Crystals that contain indium: search for a crystal with the required band gap

Among 9 crystals that contain indium, a crystal with a band gap of 2.67 eV (tolerance 0.09 eV) was sought. Each candidate was calculated in turn with HSE06 in VASP. The table below gives the known mean atomic mass for every candidate.

```
candidate              mean atomic mass (u)
InCuSe2 (I-42d)                        84.1
InSbF6 (R-3)                           43.8
InCdAgSiSe4 (I-4)                      84.9
Ga3InSb4 (P-43m)                      101.4
Al2InP3 (I-4m2)                        43.6
InSb (R-3m)                           118.3
InAgTeSe (I2_12_12_1)                 107.3
In3CuP2Te2 (P-4m2)                     90.6
ScInN2 (P-3m1)                         46.9
```

The choice was guided by earlier results for crystals that contain indium, among which a higher mean atomic mass mostly went with a smaller band gap. A first calculation for Ga3InSb4 returned 0.44 eV. Too low. The next candidate, InSbF6, had a lower mean atomic mass (43.8 u) and gave 4.49 eV. With the result too high, the search moved to a higher mean atomic mass: InCdAgSiSe4 (84.9 u), which gave 1.04 eV. With the result too low, the search moved to a lower mean atomic mass: ScInN2 (46.9 u), which gave 2.12 eV. Result: no crystal found. The rule used for the search, together with the results obtained, indicated a mean atomic mass between 43.8 u and 46.9 u. None of the candidates not yet tried lay within those limits. The closest was ScInN2, at 2.12 eV. In total, four runs were made.